Among 16 crystals that contain aluminium, one with a maximum zone-centre phonon frequency without LO shift of 690 cm⁻¹, within 20 cm⁻¹, was sought by calculating candidates in sequence with UPET and PET-OMat-S. The table below lists the volume per atom of each candidate, taken from earlier calculations.

```
candidate            volume per atom (Å³)
RbAlC2O6 (R-3)                     12.631
TaAlGa2 (I-4m2)                    15.976
YSc3AlN5 (R3m)                     11.535
Hf4AlGeC2 (P-6m2)                  16.357
AlGa3Sb2As2 (P3m1)                 26.987
Al2GaIn3N6 (P31m)                  13.465
Sc2AlN3 (C2/m)                     10.586
V2AlN (P6_3/mmc)                   11.805
Al2Mo (I4/mmm)                     15.410
Al5GaSb4P2 (Cm)                    26.784
Al4Co2AgRu (I4/mmm)                13.169
AlGaAg2Te4 (Pc)                    31.580
KTi2AlO6 (P4/mmm)                  11.547
Al4GaP5 (I-4)                      20.886
YAl4N5 (I4/mmm)                    10.082
Al2Ga3InN6 (P31m)                  11.963
```

Among crystals that contain aluminium, a larger volume per atom has mostly gone with a lower maximum zone-centre phonon frequency without LO shift in earlier results. This guided the choice of candidates.

I began with AlGaAg2Te4, which gave 303 cm⁻¹.

To bring the value up, I chose Al4GaP5, whose volume per atom is smaller at 20.886 Å³. Its result was 428 cm⁻¹.

This is too low, so I turned to a crystal with a smaller volume per atom: Al2Mo, whose volume per atom is 15.410 Å³. It gave 335 cm⁻¹.

Al2Mo did not follow the expected trend, and its result lies further from the target. Factors other than the volume per atom evidently play a part. As the result was below the target, the next candidate needed a smaller volume per atom. YAl4N5, with 10.082 Å³, gave 806 cm⁻¹.

I estimated the required volume per atom at about 11.394 Å³ with a straight line through the last two points. YSc3AlN5, at 11.535 Å³, was the closest match left and gave 647 cm⁻¹.

With the result too low, a smaller volume per atom was called for, and Sc2AlN3 (10.586 Å³) came next, giving 697 cm⁻¹.

With this result inside the tolerance, this crystal is the one sought, found after six runs.